**HgI (I4/mmm): finding the pressure that gives the wanted lattice parameter c**

Here we look for a pressure that brings the lattice parameter c of HgI (I4/mmm) to 11.847 Å. The tolerance is 0.004 Å. The runs use SevenNet-0+D3(BJ) in SevenNet. Pick from 0, 1, 2 and 3 GPa. Those are the only settings we can run.

The first try is at 1 GPa, and it gives 11.895 Å. We are above the target, but one run gives no direction. The second run, at 0 GPa, gives 11.849 Å. Good, that is within the tolerance. No more runs are needed.